Adjusting the biaxial strain in the (0001) plane to reach a target in-plane stress in AlGaPN (P3m1)

For AlGaPN (P3m1), we want to find the biaxial strain in the (0001) plane at which the in-plane stress comes to 4.3 GPa, within 0.5 GPa. We answer this with calculations using PET-OMAD-S+D3(BJ) in UPET. We cannot choose any setting we like here. The only ones we can run are -2, -1, +1 and +2 %.

We begin at -1 %. This first run gives -2.2 GPa. At this point the result is too low. Here a basic fact helps us: more stretching needs more tensile stress. Following it, we choose +2 % for the next run and obtain 4.3 GPa. We have reached 4.3 GPa within the tolerance, and the search ends here.